**Adjustment of share of In replaced by Al to set the bulk modulus of InN (zinc blende)**

At what share of In replaced by Al does the bulk modulus of InN (zinc blende) equal 203.40 GPa to within 3.00 GPa? This is determined by PBEsol calculations in VASP 6.6.1. Only the settings 0, 25, 50, 75 and 100 % can be computed.

The search begins at 50 %, where the value obtained is 166.35 GPa.

The value is below the target. To find which way the setting must move, a second run is made at 25 %, which gives 150.29 GPa.

The value moved away from the target. The setting is therefore changed in the opposite direction, to 100 %, giving 202.15 GPa.

With this result the target of 203.40 GPa is reached within the tolerance, and the search stops.